We searched for the strain along [0001] under uniaxial stress that gave Al2GaInP4 (R3m) a transverse strain of 0.20 %, within 0.04 %. The calculations used GFN1-xTB in tblite 0.8.0. The available settings were -1.5, -0.75, +0.75 and +1.5 %. No others could be used.

The first run was at +1.5 %. It gave −0.35 %. A crystal that is stretched in one direction usually shrinks across it. The value so far was too low, so this fixed the side to search. We ran +0.75 % and obtained −0.18 %. We drew a straight line through the last two results. It hit the target near −0.93 %. We ran the closest setting, −0.75 %, and got 0.18 %. This lay within the tolerance of the target, so we stopped.